This section determines the pressure at which the effective hole mass of Li2MgSi2O6 (R-3) reaches 2.602 mₑ, within 0.030 mₑ, using PBE calculations in VASP. Calculations are available only at the settings 0, 3, 6, 9 and 12 GPa.

The opening run is made at 6 GPa and gives 2.268 mₑ. As the value falls short of the target and the direction of change is not yet known, a further run at 3 GPa is made. It yields 2.610 mₑ. With the result inside the tolerance, the search is complete after two runs. The runs, interpolated, indicate that 2.602 mₑ is met exactly at about 3.07 GPa.